The task is to find the biaxial strain in the (001) plane that brings the mean nearest-neighbour distance of Pt2SiGe (Pmc2_1) to 2.4357 Å, within 0.0005 Å, using r2SCAN in VASP 6.6.1. The runs available to us cover -3, -1.5, 0, +1.5 and +3 %, and nothing in between.

The first run, at 0 %, gives 2.4315 Å.

Here is the reasoning. The value is too low, and stretching a crystal usually moves its atoms apart. Following that, we pick +3 % and get 2.4355 Å.

This one meets the target, since +3 % gives 2.4355 Å, and we needed two runs to get there.